## Which of the crystals that contain rhodium has the wanted mean nearest-neighbour distance?

PET-OMat-S calculations in UPET 0.3.1, done one candidate at a time, are used to find which of 9 crystals that contain rhodium has a mean nearest-neighbour distance within 0.01 Å of 2.84 Å. For all candidates, the mean atomic mass is known in advance:

```
candidate   structure  mean atomic mass (u)
Ag3Rh           P-6m2                106.63
NbV5CoRh         Pmm2                 63.68
Co3Rh            R-3m                 69.93
Al5Co3Rh2       P-6m2                 51.75
Ag5RhMo2         Amm2                104.27
CoRh           P4/mmm                 80.92
RhGe             Pnma                 87.77
FeNiPdRh         Pmmm                 80.97
Li2ScNbRh4       R-3m                 70.42
```

Among crystals that contain rhodium, a higher mean atomic mass has mostly gone with a larger mean nearest-neighbour distance in earlier results. This guides which candidate to try next. The first candidate is Ag5RhMo2, and its mean nearest-neighbour distance comes out as 2.70 Å. This is too low, so we move to a crystal with a higher mean atomic mass: Ag3Rh, with 106.63 u. It gives 2.84 Å. This matches the target of 2.84 Å within the tolerance, so this crystal is the one we were looking for, found after two runs.